Aim: a crystal among 8 crystals that contain arsenic with an estimated Vickers hardness of 2.6 GPa, within 0.1 GPa. Method: SevenNet-0 in SevenNet, one candidate at a time. Earlier calculations give the following bulk modulus for the candidates.

| candidate | structure | bulk modulus (GPa) |
|---|---|---|
| Al5As4P | I-4 | 75.37 |
| Ga6Sb2AsP3 | Pm | 56.33 |
| Ga3InSb2As2 | Cmm2 | 43.59 |
| GaInAsN | P3m1 | 65.00 |
| Al4BSb2As3 | Imm2 | 71.14 |
| In5As2P3 | I-4m2 | 52.51 |
| AlInAs2 | P-4m2 | 53.43 |
| Al4As3P | P3m1 | 73.60 |

Earlier results for crystals that contain arsenic show that those with a higher bulk modulus mostly have a higher estimated Vickers hardness. I use this to guide the choice of the next candidate.

1. Run 1: In5As2P3, with an estimated Vickers hardness of 3.7 GPa.
2. With the result above the target, I go to a lower bulk modulus and calculate Ga3InSb2As2 (43.59 GPa). It gives 2.6 GPa.

With this crystal the target is met, and I end the search after two runs.